Which of 15 crystals that contain strontium has a formation energy of −3.2035 eV/atom, within 0.0800 eV/atom, is determined by calculating the formation energy of one candidate at a time with SevenNet-0 in SevenNet 0.13.0. The volume per atom of each candidate is known from earlier calculations and is listed below.

| candidate | structure | volume per atom (Å³) |
|---|---|---|
| Sr3ZrSn2O9 | P-3m1 | 14.21 |
| BaSrZrTiO6 | F-43m | 13.83 |
| Sr3Zr2HfO9 | Cmmm | 14.60 |
| SrPbTe2 | R-3m | 36.93 |
| Sr2Zr2S3O3 | Pmmm | 19.92 |
| Sr3PbO4 | Pm-3m | 17.84 |
| SrCaHf2O6 | Pmm2 | 14.12 |
| SrZr2PbO6 | P4mm | 15.05 |
| Sr2NbBiO6 | P4/mmm | 15.61 |
| Sr3ZrOsO7 | I4mm | 14.68 |
| SrMgF4 | Cmc2_1 | 13.93 |
| Sr4Bi2O | I4/mmm | 32.20 |
| KSrCO3F | P-6m2 | 16.68 |
| Ba3SrZr2O8 | Amm2 | 17.15 |
| Sr2BrN | R-3m | 25.05 |

Among crystals that contain strontium, a larger volume per atom has in earlier results mostly gone with a higher formation energy, and the choice is made accordingly.

The first calculation, for Sr2Zr2S3O3, gives −2.3317 eV/atom. The result is too high. The next candidate therefore has a smaller volume per atom: BaSrZrTiO6, at 13.83 Å³, which gives −3.1972 eV/atom. With this result the target of −3.2035 eV/atom is met within the tolerance, and the search among the crystals ends here.